Objective: the biaxial strain in the (0001) plane at which SiO2 (P3_221) has a band gap of 5.63 eV, to within 0.01 eV. Method: PBEsol as implemented in VASP 6.6.1. Calculations are available only at the following settings: 0, +1.2, +2.4 and +3.6 %.

The first run, at 0 %, gives 5.70 eV. With the first result, obtained at the end of the range, exceeding the target, the remaining candidates all lie on one side. +2.4 % follows and yields 5.58 eV. A linear fit to the two most recent results places the target near +1.4 %. At +1.2 %, the nearest setting available, the result is 5.64 eV. As this is within tolerance of the target value, no further runs are needed.